For BeSe (zinc blende) we search for the share of Se replaced by S that gives a density of 4.210 g/cm³ within 0.090 g/cm³. Each run is a PBE calculation in the unnamed code. Runs are possible only at 0, 25, 50, 75 and 100 %.

Starting point: 75 %, which gives 2.889 g/cm³. Too low, but one point says nothing about the direction. A second run at 100 % gives 2.353 g/cm³.

Drawing a straight line through the last two points puts the target near 13 %. So we go to 25 %, which gives 3.813 g/cm³. From the last two runs, a straight line predicts the target at roughly 5 %. The nearest setting on offer is 0 %. It yields 4.210 g/cm³. The result lies within the tolerance, and we stop the search at this point.